Matching a target band gap among crystals of space group I-42d

The aim was to find which of 10 crystals of space group I-42d had a band gap of 3.144 eV, within 0.200 eV. The band gap was calculated with r2SCAN0 in VASP, one candidate at a time. The crystal structures had been relaxed beforehand with HSE06. Each candidate was listed with its mean atomic mass, which was known beforehand.

| candidate | mean atomic mass (u) |
|---|---|
| SiO2 | 20 |
| GaCuSe2 | 73 |
| GaCuS2 | 49 |
| MgSiAs2 | 51 |
| GaAgTe2 | 108 |
| AlAgSe2 | 73 |
| InCuTe2 | 108 |
| SnO2 | 50 |
| GeO2 | 35 |
| ZnGeP2 | 50 |

Since earlier results for crystals of space group I-42d had mostly paired a higher mean atomic mass with a smaller band gap, this relation was used to pick the next candidate.

Calculation began with SiO2, whose band gap came out at 8.663 eV. Since the value was above the target, the search moved to a higher mean atomic mass with GaCuSe2, at 73 u, which gave 2.226 eV. A result that low called for a lower mean atomic mass. The next candidate, MgSiAs2, with a mean atomic mass of 51 u, gave 2.657 eV. A linear estimate through the last two results suggested a mean atomic mass near 26 u. The nearest remaining candidate, GeO2 at 35 u, yielded 6.960 eV. From the last two results, a straight line gave a mean atomic mass of roughly 49 u for the target. GaCuS2, with 49 u, was nearest among those left and gave 3.108 eV. This crystal was the one sought, and no further candidates were examined.